Our question: which of 8 crystals of space group R3m has a minimum direct gap of 1.69 eV, within 0.05 eV? We calculate the minimum direct gap for one candidate at a time, with PBEsol in FLEUR MaX-R8.1. The crystal structures were relaxed beforehand, with rev-vdW-DF2. To guide the choice, we use the mean atomic mass. It is known for all candidates, as listed below.

| candidate | mean atomic mass (u) |
|---|---|
| SiC | 20 |
| SnBiSbTe4 | 137 |
| GeBi2Te3Se | 136 |
| WSe2 | 114 |
| GeSb2Te2S2 | 91 |
| MoSe2 | 85 |
| GeBi2Te4 | 143 |
| GeSnTeSe | 99 |

Among crystals of space group R3m, a higher mean atomic mass mostly goes with a smaller minimum direct gap. This guides our choice. We start with SnBiSbTe4. The result is 0.20 eV. Since the value is too low, a crystal with a lower mean atomic mass is chosen next. This is SiC, with 20 u, and it gives 1.71 eV. This crystal meets the target, 1.69 eV, and we stop after two runs.